## The ionisation energy of WTe2 (single layer) as a function of biaxial strain in its plane, with a search for a target value

For WTe2 (single layer), I want the biaxial strain in its plane that puts the ionisation energy at 4.724 eV, within 0.005 eV. The runs use PBEsol in VASP. Runs were possible only at -0.8, 0, +0.8 and +1.6 %, so the answer is limited to these settings.

At +1.6 %, the first result is 4.815 eV. At the extreme setting used first, the computed value is too high. The remaining settings lie on a single side, and 0 % is taken next. It gives 4.754 eV. A linear estimate from the last two runs puts the target near -0.79 %, so I run at -0.8 %, the closest available setting. It gives 4.725 eV. The run at -0.8 % gives 4.725 eV and meets the target of 4.724 eV, after three runs in all.